Crystals of four elements with a desired minimum direct gap

Among 13 crystals of four elements, we seek one with a minimum direct gap of 4.236 eV ± 0.090 eV, computing candidates in turn with r2SCAN using VASP 6.6.1.

The mean nearest-neighbour distance of each candidate is known from earlier calculations, as listed below.

| candidate | structure | mean nearest-neighbour distance (Å) |
|---|---|---|
| YInCd2O5 | P6_3/mmc | 2.1734 |
| Na5H7Se4O18 | P-1 | 1.5037 |
| Ba2CuAg3O4 | C2/m | 2.0966 |
| Cs2SnPbBr6 | Fm-3m | 3.1667 |
| Na3TaNb2O9 | Amm2 | 2.0214 |
| NaTaSO2 | P4/mmm | 2.2288 |
| Sr2LiAuO4 | P4/mmm | 2.1768 |
| Zn2CdHg2Te5 | Imm2 | 2.7168 |
| Sr2Hf2TeO5 | I422 | 2.3370 |
| Hf2SiGeO8 | Cmm2 | 1.8697 |
| Al3Ga2InN6 | Cm | 1.9126 |
| SrTiAl2O6 | R32 | 1.9085 |
| ZnCd2WN4 | Pc | 1.9908 |

Earlier results show that crystals of four elements with a larger mean nearest-neighbour distance mostly have a smaller minimum direct gap. The selection follows this trend. For Sr2LiAuO4, the first candidate, the minimum direct gap is 1.669 eV. The value is too low. Na5H7Se4O18, with a smaller mean nearest-neighbour distance (1.5037 Å), gives 4.245 eV. This is the crystal sought, found after two runs.